Calculations with PBEsol in VASP are used to find the pressure that brings the entropy at 298 K of AlIr (CsCl type) to 25.9 J/(K·mol of atoms), within 0.2 J/(K·mol of atoms). Calculations can be done at 0, 2.5, 5 and 10 GPa and at no other setting.

Starting at 0 GPa, the result is 27.2 J/(K·mol of atoms). A value that is too high at the outermost setting leaves a single direction open. The search therefore continues with 5 GPa and obtains 26.4 J/(K·mol of atoms).

By a linear estimate from the last two runs, the target lies at about 8.1 GPa. The next run is at 10 GPa, the nearest available setting, and gives 25.6 J/(K·mol of atoms). The search ends without a setting within the tolerance. Between 5 GPa and 10 GPa, which are adjacent, the result crosses 25.9 J/(K·mol of atoms), and 10 GPa comes closest with 25.6 J/(K·mol of atoms). Interpolating linearly between them gives roughly 8.1 GPa.